Which of the crystals that contain oxygen comes closest to the wanted minimum direct gap

This search runs through 8 crystals that contain oxygen to find a minimum direct gap of 0.929 eV, allowing 0.070 eV. Calculations with RPBE in Quantum ESPRESSO are done for one crystal at a time. Earlier calculations provide the following formation energy for the candidates.

```
candidate	formation energy (eV/atom)
In2CdO4 (spinel)	-1.331
ZnO (wurtzite)	-1.338
ZnO (rock salt)	-1.163
CdAl2O4 (spinel)	-2.251
Sc2CdO4 (spinel)	-2.703
ZnO (P4_2/mnm)	-1.323
ZnO (zinc blende)	-1.330
Ga2CdO4 (spinel)	-1.485
```

For crystals that contain oxygen, earlier results indicate that the minimum direct gap is mostly smaller where the formation energy is higher. This serves as a guide.

Starting with ZnO (zinc blende), the result is 0.837 eV.

Since the value is too low, the search moves to a lower formation energy. ZnO (wurtzite), with −1.338 eV/atom, gives 0.952 eV.

This crystal fulfils the condition. The search ends after two runs.